Search over biaxial strain in the (0001) plane for a set volume per atom in HfPtTeSe3 (P3m1)

For HfPtTeSe3 (P3m1), the biaxial strain in the (0001) plane is varied until the volume per atom comes within 0.05 Å³ of 23.94 Å³. All runs use PBE+D3(BJ) in VASP. Runs are available only at -2, -1, 0, +1 and +2 %.

The first calculation is done at 0 %. It gives 23.66 Å³.

A value that is too low calls for a change of setting. It is known that stretching a crystal usually gives it more volume. This points to +2 %. With +2 %, the value is 24.18 Å³.

The next setting comes from a straight line through the last two runs, which gives about +1.1 %. The nearest available choice is +1 %. The run there gives 23.92 Å³.

The search ends here, after three runs. The result is within the tolerance.